We look for the share of Ge replaced by Sn that brings the ionisation energy of GeC (single layer) to 4.66 eV, within 0.02 eV, using PBE+D3(BJ) calculations in VASP. We can compute the crystal only at 0, 25, 50, 75 and 100 %.

The first run, at 25 %, gives 4.74 eV. This exceeds the target. A second setting, 50 %, tells us more: it gives 4.66 eV. That meets the target of 4.66 eV within the tolerance, so no further runs are needed.